## Determination of the biaxial strain in the (001) plane that yields a target volume per atom in Ru2Bi2O7 (Fd-3m)

We determine the biaxial strain in the (001) plane at which the volume per atom of Ru2Bi2O7 (Fd-3m) reaches 12.645 Å³ to within 0.010 Å³, using PET-OMat-S+D3(BJ) calculations performed with UPET 0.3.1. Runs could be performed exclusively at -1, -0.5, 0, +0.5 and +1 %, and no intermediate settings were considered.

The search starts at 0 % and returns 12.496 Å³.

The value obtained so far is too low. Since stretching a crystal usually gives it more volume, the next run used +0.5 %, which gave 12.568 Å³.

A straight line through the last two runs reaches the target at approximately +1.03 %. The nearest available setting, +1 %, gives 12.639 Å³.

This value lies within the tolerance, and the search therefore ends after three runs.